**Search over biaxial strain in the (0001) plane for a chosen mean nearest-neighbour distance of Al2O3 (R-3)**

A mean nearest-neighbour distance of 1.7833 Å, within 0.0010 Å, is targeted for Al2O3 (R-3) by varying the biaxial strain in the (0001) plane. All runs were made in LAMMPS 22 Jul 2025 with rigid-ion Morse. Runs can only be performed at the following settings: -0.8, 0, +0.8 and +1.6 %.

The first run, at 0 %, gives 1.7688 Å. The value so far is too low. Since stretching a crystal usually moves its atoms apart, the next run uses +0.8 %, which gives 1.7764 Å. From a straight line through the two most recent results, the target should be met near +1.53 %. The run was made at +1.6 %, the nearest possible setting, giving 1.7839 Å. The result is close enough to the target of 1.7833 Å, and three runs were needed in total.

All runs described above are listed below in the order in which they were carried out.

| strain (%) | mean nearest-neighbour distance (Å) |
|---|---|
| 0 | 1.7688 |
| 0.8 | 1.7764 |
| 1.6 | 1.7839 |